Here, 14 films that contain silicon are candidates. One of them should have a work function of 4.34 eV, within 0.05 eV. The candidates are calculated one by one with PBE, using the unnamed plane-wave code.

The mean nearest-neighbour distance of each candidate is known from earlier calculations. The values are listed below.

| candidate | crystal structure | film | mean nearest-neighbour distance (Å) |
|---|---|---|---|
| Co2NiSi6(10-10) | P-3m1 | 13.2 Å | 2.29 |
| Ni6MoSi6(10-11) | P6/mmm | 7.4 Å | 2.33 |
| ZrHfSi2(010) | Pmc2_1 | 5.3 Å | 2.57 |
| WMoSi4(100) | C2/m | 12.2 Å | 2.58 |
| WSi2(0001) | P6_422 | 11.1 Å | 2.51 |
| MoSiC2(11-20) | P6_3mc | 4.7 Å | 1.87 |
| LaZnNiSi(100) | Cmmm | 8.3 Å | 2.54 |
| ZrTiSi2(100) | Pmn2_1 | 5.6 Å | 2.50 |
| CoIrSiGe(001) | P2_1 | 9.6 Å | 2.34 |
| BaSrSi4(110) | C222_1 | 13.3 Å | 2.66 |
| TaWSi2Ge2(100) | – | 8 Å, Ge at the surface | 2.61 |
| NiSi2(110) | fluorite | 9.6 Å | 2.32 |
| Ti2SiGe(110) | P2/m | 9.1 Å | 2.59 |
| TiVCo2Si2(100) | Pmn2_1 | 7.2 Å | 2.31 |

The choice is guided by earlier results for films that contain silicon. In these, a larger mean nearest-neighbour distance mostly went with a smaller work function.

1. The first candidate is Ti2SiGe(110). Its work function comes out as 4.48 eV.
2. The value is too high. The next candidate, BaSrSi4(110), has a larger mean nearest-neighbour distance (2.66 Å). For it, 3.42 eV is obtained.
3. From a straight line through the last two results, about 2.60 Å is expected for the mean nearest-neighbour distance. TaWSi2Ge2(100) is nearest among those left, with 2.61 Å. It gives 4.32 eV.

The crystal sought has therefore been found.